Among 13 crystals of space group P-42_1m, a crystal with a bulk modulus of 51 GPa ± 7 GPa is sought. Candidates are calculated one after another using UPET at the PET-OMat-S level. Earlier calculations provide the mean nearest-neighbour distance for every candidate, as shown below.

| candidate | mean nearest-neighbour distance (Å) |
|---|---|
| TaVO4 | 1.98 |
| NaSi5 | 2.42 |
| NaGe5 | 2.57 |
| TaNbO4 | 2.01 |
| Ag3Se2 | 2.66 |
| HfVO4 | 1.97 |
| NbVO4 | 1.99 |
| TiSnO4 | 1.99 |
| RuWO4 | 1.98 |
| TiTaO4 | 2.00 |
| MnCu2SnSe2S2 | 2.39 |
| Ta2VO6 | 1.95 |
| HfTaO4 | 2.05 |

In earlier results for crystals of space group P-42_1m, the mean nearest-neighbour distance and the bulk modulus mostly move in opposite directions: a larger mean nearest-neighbour distance goes with a lower bulk modulus. This trend is used in selecting the next candidate.

A first calculation for HfVO4 gave a bulk modulus of 214 GPa.

As the last result is too high, NaGe5, with a larger mean nearest-neighbour distance (2.57 Å), was calculated next and gave 46 GPa.

With this result inside the tolerance, the search among the crystals was concluded after two runs.